# Finding the pressure at which CaZn2As2 (P-3m1) reaches a target lattice thermal conductivity at 300 K

At which pressure does the lattice thermal conductivity at 300 K of CaZn2As2 (P-3m1) reach 6.1 W/(m K), within 0.1 W/(m K)? This section answers the question with PBEsol calculations in VASP. Calculations are available only at 0, 2, 4 and 6 GPa.

The initial run is made at 2 GPa and gives 5.3 W/(m K). A value below the target after one run leaves the direction open, so the next run is placed at 4 GPa. The result is 6.0 W/(m K). This satisfies the tolerance around the target 6.1 W/(m K), and the search concludes after two runs.